Among 11 crystals that contain lead, one with a minimum direct gap of 0.98 eV, within 0.06 eV, is sought. The minimum direct gap is calculated for one candidate after another with LDA in Quantum ESPRESSO 7.5.

For each candidate, the formation energy from earlier calculations is shown in the table.

| candidate | structure | formation energy (eV/atom) |
|---|---|---|
| CdPbTe2 | R3m | −0.176 |
| RbLiPb2Cl6 | P4/mmm | −1.376 |
| TiSnPb2O6 | P4mm | −2.178 |
| Pb3TeSe2 | P-3m1 | −0.469 |
| HfTiPb2O6 | P4/m | −2.749 |
| Ti2SnPbO6 | P4/mmm | −2.597 |
| ZrTiPb2O6 | I4mm | −2.723 |
| SnPbO3 | Amm2 | −1.692 |
| Ti2SnPb3O9 | Cmmm | −2.308 |
| K2WPbF12 | Cmmm | −2.712 |
| HfTi2Pb3O9 | Cmmm | −2.716 |

Earlier results for crystals that contain lead show that a higher formation energy mostly goes with a smaller minimum direct gap. This is used to guide the choice.

The first candidate is SnPbO3, for which a minimum direct gap of 2.49 eV is obtained. As the value is too high, Pb3TeSe2 is calculated next, its formation energy being higher at −0.469 eV/atom. The result is 0.22 eV. The value lies below the target. The next candidate, RbLiPb2Cl6, has a lower formation energy (−1.376 eV/atom) and yields 1.54 eV. No crystal was found. To reach 0.98 eV, a formation energy between −1.376 eV/atom and −0.469 eV/atom would be required according to the results and the search rule, and no untried candidate has one. The value for RbLiPb2Cl6, 1.54 eV, came closest.